## How I found the strain along [001] under uniaxial stress for a chosen mean nearest-neighbour distance in BaSrTi2O6 (P4/mmm)

I wanted to find the strain along [001] under uniaxial stress at which BaSrTi2O6 (P4/mmm) has a mean nearest-neighbour distance of 2.1484 Å, give or take 0.0004 Å, and used PBE in VASP to get there. For this I'm restricted to runs at -0.5, 0, +0.5 and +1 %.

I started at 0 % and got 2.1456 Å. So far the value is too low. We know that stretching a crystal usually moves its atoms apart, so the next setting I tried was +1 %. It gave 2.1513 Å.

A straight line through the last two runs reaches the target at about +0.49 %. The nearest setting I can use is +0.5 %, which gives 2.1484 Å. That is within the tolerance, so I stopped there.